### Worked example: which of the crystals that contain germanium has the wanted band gap

We are given 10 crystals that contain germanium. We look for one whose band gap equals 3.1 eV to within 0.1 eV. Each candidate is calculated separately with GLLB-SC in GPAW. All crystal structures had been optimized with rev-vdW-DF2 before the calculations.

The following table lists the mean atomic mass of each candidate, which is known beforehand.

| candidate | structure | mean atomic mass (u) |
|---|---|---|
| Ge3PbTeSe2S | Pm | 93 |
| Ge2TeS | Pmc2_1 | 76 |
| GeSnTeSe | Pmc2_1 | 99 |
| GeTe | Ibam | 100 |
| GeSnSb4Te8 | C2/m | 121 |
| Ge2SbAsS5 | P3m1 | 56 |
| Ge4Te3S | Pm | 88 |
| GeBi3SbS7 | P3m1 | 87 |
| GeO | Pbcm | 44 |
| GeSiC2 | Pmm2 | 31 |

For crystals that contain germanium, earlier results link the mean atomic mass to the band gap. A higher mean atomic mass mostly comes with a smaller band gap. The search follows this trend.

The search begins with Ge2TeS, which gives 1.1 eV. That value is too low. A lower mean atomic mass should help, so we try GeSiC2 (31 u). The result is 3.1 eV. This is within the tolerance. So this crystal is the one we were looking for.